The task is to pick out, from 10 crystals that contain titanium, one that has a minimum direct gap of 2.829 eV within 0.060 eV. We calculate the minimum direct gap for a single candidate at a time with r2SCAN+rVV10, run in the unnamed code. The formation energy of each candidate is already known from earlier calculations, and the table below lists it.

| candidate | structure | formation energy (eV/atom) |
|---|---|---|
| MgTiGe2O5 | P3m1 | -1.9531 |
| Cs2TiBr3Cl3 | R3m | -2.1039 |
| CaTi2PbSO5 | Amm2 | -2.7426 |
| TiGeO3 | cubic perovskite | -2.1656 |
| HfTiPb2O6 | Pmm2 | -2.7013 |
| TiO2 | I4_1/amd | -3.3790 |
| Mg4HfTiO8 | C2/m | -3.2395 |
| Zr2TiGeO8 | I-4 | -3.2425 |
| TiZn2PbO6 | R3 | -1.9672 |
| Mg2ZrTiO6 | P4/mmm | -2.7503 |

Earlier work on crystals that contain titanium shows a trend that helps here, since a higher formation energy tends to come with a smaller minimum direct gap. Following this trend, we can pick the next candidate more sensibly.

We begin with Mg2ZrTiO6, whose minimum direct gap comes out as 1.853 eV. That falls short of the target, so we move to a lower formation energy and calculate TiO2 (-3.3790 eV/atom). The result is 2.869 eV. That is close enough to 2.829 eV, which makes this crystal the one we wanted. We needed two runs to find it.